Calculations with PBEsol in VASP are used to find the biaxial strain in the (0001) plane at which the maximum zone-centre phonon frequency without LO shift of ZnSiN2 (P3m1) matches 980.89 cm⁻¹, with a tolerance of 3.00 cm⁻¹. Runs were possible at 0, +1.2, +2.4 and +3.6 % only, and the discussion below is confined to these settings.

As a starting point, the calculation at 0 % gives 999.54 cm⁻¹. An extreme setting was chosen for the first run, and the result exceeds the target. Consequently the search is confined to one side of the range. The next run, at +2.4 %, returns 972.35 cm⁻¹.

A straight line through the last two results reaches the target at about +1.6 %. The nearest available setting is +1.2 %, which gives 985.63 cm⁻¹. A linear interpolation between the results for +1.2 % and +2.4 % suggests that the target of 980.89 cm⁻¹ would be reached at approximately +1.6 %. These two settings are neighbours, however, and neither yields a result within the tolerance, so the search ends without a match. The closer of them is +1.2 %, with 985.63 cm⁻¹.